Among 10 crystals of space group C2/m, we look for a density of 5.03 g/cm³, within 0.10 g/cm³. Calculations with PBEsol in VASP 6.6.1 test the candidates one after another.

Each candidate comes with a known mean atomic mass:

| candidate | mean atomic mass (u) |
|---|---|
| WSe3 | 105 |
| SiGe2Sn3N6 | 51 |
| Ca2VPtO6 | 42 |
| NbCoO4 | 36 |
| InPOF5 | 32 |
| Ga2S3 | 47 |
| Zr3MoC4 | 52 |
| TaSN | 76 |
| La4AlAgSn2 | 116 |
| Nb2W5 | 158 |

For crystals of space group C2/m, earlier results help. When the mean atomic mass is higher, the density is mostly higher as well. The choice follows this trend. We start with Zr3MoC4. The result is 7.25 g/cm³. Above target, so the search turns to a lower mean atomic mass. InPOF5 has 32 u and gives 3.77 g/cm³. The value is below the target. Next is SiGe2Sn3N6, with a higher mean atomic mass of 51 u. It gives 7.01 g/cm³. That is too high. So a crystal with a lower mean atomic mass comes next: NbCoO4, whose mean atomic mass is 36 u. It gives 5.15 g/cm³. After four runs, no match has turned up. The guiding rule, together with these results, places the wanted mean atomic mass between 32 u and 36 u. No candidate left to try lies inside that window. Of all the crystals computed, NbCoO4 came nearest, with 5.15 g/cm³.